Among 8 films with (100) faces, one with an ionisation energy of 4.79 eV within 0.10 eV is sought. The calculations use PBEsol in VASP, one candidate at a time.

Listed here is band gap for the candidates, as found in earlier calculations.

| candidate | crystal structure | film | band gap (eV) |
|---|---|---|---|
| SiO2(100) | I4_1/amd | 5.3 Å | 3.95 |
| TeSe5(100) | C2 | 21.1 Å | 0.45 |
| HfSiO4(100) | P4/nbm | 7.5 Å | 3.97 |
| AlNO4(100) | P2_1 | 11.6 Å | 2.00 |
| KCdSb(100) | P4/nmm | 11.9 Å | 0.15 |
| Sc2GeTe4(100) | I-4m2 | 11.7 Å | 0.46 |
| MgZn3O4(100) | Imm2 | 6.9 Å | 1.31 |
| ScGaN2(100) | Pmn2_1 | 8.3 Å | 2.29 |

The choice of candidates draws on earlier results for films with (100) faces, in which those with a larger band gap mostly show a higher ionisation energy.

The search begins with AlNO4(100), which gives 7.35 eV.

Since the result is above the target, KCdSb(100) is chosen next for its smaller band gap of 0.15 eV. Its result is 3.34 eV.

Joining the last two results by a straight line gives a band gap of about 0.82 eV. Sc2GeTe4(100), with 0.46 eV, is nearest among those left and yields 4.85 eV.

With this result the crystal that was looked for has been found.